# Selecting from films with (10-10) faces by electron affinity

Using SIESTA 5.4.2 with LDA, candidates from 9 films with (10-10) faces are calculated one by one until one has an electron affinity of 2.599 eV within 0.070 eV. Relaxation of the structures had been done with PBE ahead of these runs. Listed below is the band gap for each candidate, taken from earlier calculations.

```
candidate             crystal structure              film  band gap (eV)
Rb2SnF6(10-10)                    P-3m1            16.1 Å          4.892
ZnS(10-10)                       P6_3mc             7.8 Å          0.832
ZnSe(10-10)                    wurtzite            14.0 Å          1.594
Sc2AlN3(10-10)                    P-3m1            10.8 Å          0.897
GaAs(10-10)                    wurtzite            17.5 Å          0.540
MgO(10-10)                     wurtzite             5.7 Å          2.953
SiC(10-10)                       P6_3mc  10.7 Å, H-capped          2.516
HgTe(10-10)                      P3_221             6.9 Å          0.832
Zn3Cd3TeSe3S2(10-10)               P31m            12.6 Å          1.534
```

Among films with (10-10) faces, earlier results show that a larger band gap mostly goes with a smaller electron affinity, and the choice follows this.

Starting with MgO(10-10) gives 2.765 eV.

Above target, so the search moves to a larger band gap: Rb2SnF6(10-10) at 4.892 eV gives 2.608 eV.

This crystal is the one sought, matching 2.599 eV. The search ends after two runs.